Which biaxial strain in the (001) plane brings the minimum direct gap of LaAlO3 (I4/mcm) to 3.78 eV? We accept results within 0.01 eV. Each run is done with FLEUR at the WC level. Before these calculations, all structures had been relaxed with PBE. Only the settings 0, +1, +2 and +3 % are available for runs.

The first run, at +3 %, gives 3.85 eV. The opening run used one end of the settings. Its value is above what we want. Only the settings on one side can help now. With +2 %, the result is 3.78 eV. The result falls within the tolerance. The search is done, with two runs in total.